For Cs4I3Br (Im-3m), the pressure was varied to bring the minimum direct gap to 4.1 eV, within 0.1 eV. Each run was a PBE calculation in CP2K. For this question, the available settings were 0, 1.5, 3 and 6 GPa, and each run used one of these values.

The first setting tried was 0 GPa, and the result was 3.7 eV.
Since the first run had been at the end of the available settings and its value was too low, the remaining candidates all lay on one side. Running 3 GPa next gave 4.3 eV.
A linear estimate from the last two runs put the target at about 2.0 GPa. The closest setting available was 1.5 GPa, and the run there gave 4.1 eV.
The result was within the tolerance, and the search ended here after three runs.